This report covers a search for the biaxial strain in the (001) plane that gives Ta2O5 (Pmm2) a volume per atom of 12.726 Å³ within 0.030 Å³, based on PBEsol calculations in VASP. Only 0, +1, +2 and +3 % are available as settings for the runs.

The first run, at 0 %, gives 12.389 Å³. Status: the value is too low. It is known that stretching a crystal usually gives it more volume. Setting +2 % lies on the side this indicates, and its result is 12.742 Å³. This is within tolerance of the target, and the search ends.